# Biaxial strain in the (001) plane as a route to a target strain normal to the plane in AuBr (P4_2/ncm)

The aim is to find the biaxial strain in the (001) plane at which AuBr (P4_2/ncm) has a strain normal to the plane of −1.1 %, within 0.2 %. Each run is a PBE+D3(BJ) calculation in VASP 6.6.1. A run can be set up at -1.6, -0.8, +0.8 and +1.6 %, but not at any other setting.

The search starts at −1.6 %. The result is 2.1 %. So far the result is too high. It is known that a crystal that is stretched in a plane usually gets thinner across it. This points to +0.8 % as the next setting, which gives −1.0 %. This result is close enough to the target, so no further run is needed.